The task was to find a crystal with an effective electron mass of 0.348 mₑ, within 0.020 mₑ, among 13 crystals of four elements. Calculations used SCAN+rVV10 in VASP, one crystal after another. Each candidate had a band gap from previous calculations. These values are listed below.

| candidate | band gap (eV) |
|---|---|
| Ga4SbAs2P (P-42m) | 0.36 |
| ScTaSn2O6 (Fm-3m) | 2.18 |
| ScTaPb2O6 (Pmm2) | 2.80 |
| GaBiSeO6 (P312) | 1.87 |
| Cd2HgSeS2 (Imm2) | 0.54 |
| Al3CuP2Se2 (P-4m2) | 1.16 |
| Bi4Te4SO (P2/m) | 0.33 |
| MgGaInS4 (R3m) | 1.23 |
| ScInSeS (R3m) | 0.63 |
| LiIn3Sb2Te2 (P-4m2) | 0.38 |
| InB4Sb4P (I-4) | 0.86 |
| Al4SbAs2P (P-42m) | 0.86 |
| CuAg2PS4 (I-4) | 1.56 |

We relied on a trend seen in crystals of four elements. Where the band gap was larger, the effective electron mass was mostly larger too. The next candidate was picked on that basis.

We started with GaBiSeO6. It gave 0.753 mₑ.

Above the target. A crystal with a smaller band gap was needed. We took Ga4SbAs2P (0.36 eV), which gave 0.040 mₑ.

A straight line through the last two results put the target at a band gap of about 1.01 eV. Of the crystals left, Al3CuP2Se2 came nearest, with 1.16 eV. It gave 0.405 mₑ.

This was too high. We picked InB4Sb4P, with a smaller band gap of 0.86 eV. The result was 0.342 mₑ.

That was within the tolerance, so this crystal was the one sought. No more crystals were tried.